Targeting a prescribed mean nearest-neighbour distance of HfS2 (CdI2 type) via the strain along [1-100] under uniaxial stress

For HfS2 (CdI2 type), the strain along [1-100] under uniaxial stress required for a mean nearest-neighbour distance of 2.5190 Å within 0.0009 Å is located by successive PBE+D3(BJ) runs in VASP 6.6.1. Calculations are available only at the following settings: -2, -1, 0, +1 and +2 %.

The first run, at 0 %, gives 2.5358 Å.
The result so far is too high. Given that stretching a crystal usually moves its atoms apart, -2 % is chosen next and yields 2.5196 Å.
As this is within tolerance of the target value, no further runs are needed.